The strain along [100] under uniaxial stress at which Fe2Ni9Pt (Cmmm) reaches a target mean nearest-neighbour distance

We want to find the strain along [100] under uniaxial stress at which the mean nearest-neighbour distance of Fe2Ni9Pt (Cmmm) reaches 2.4402 Å, within 0.0010 Å. To answer this, we run calculations with PBEsol in VASP. The calculations are possible at -1.6, -0.8, 0, +0.8 and +1.6 % and at no other setting.

We begin with a run at 0 %, which gives 2.4478 Å.

The current value is too high, and stretching a crystal usually moves its atoms apart. The next setting is therefore -1.6 %. It returns 2.4308 Å.

Drawing a straight line through the last two results, we place the target at about -0.72 %. At -0.8 %, the nearest setting we can use, the result is 2.4395 Å.

The search stops here, with three runs in total, because this value matches 2.4402 Å closely enough.